Determination of the biaxial strain in the (0001) plane at which Ga2SiTe (P3m1) attains a target maximum zone-centre phonon frequency without LO shift

The question addressed was at which biaxial strain in the (0001) plane the maximum zone-centre phonon frequency without LO shift of Ga2SiTe (P3m1) attains 372 cm⁻¹, within 2 cm⁻¹. It was answered by LDA calculations performed with SIESTA 5.4.2. The accessible settings are restricted to -1, 0, +1 and +2 %, and no runs are possible at any other value.

At -1 %, a value of 397 cm⁻¹ was obtained in the first run.

A value above the target was obtained in the first run, which used a setting at one end of the range. The search is therefore continued on the one remaining side, with +1 %. The result is 371 cm⁻¹.

The target of 372 cm⁻¹ is thus met within the tolerance, and the search is ended after two runs.

Interpolation between the runs places the exact target of 372 cm⁻¹ at about +0.92 %.